This memo reports a search for the strain along the line at right angles to a shortest lattice vector under uniaxial stress at which ZrHfSe4 (single layer) has a band gap of 0.36 eV, to within 0.01 eV. All runs use PBEsol in VASP. Only the following settings can be checked: -1.2, 0, +1.2 and +2.4 %.

The first run, at 0 %, gives 0.32 eV.

A second point is needed to find the direction, as the value is too low. At +1.2 % it is 0.36 eV.

The result meets the target (0.36 eV) within tolerance. Search complete.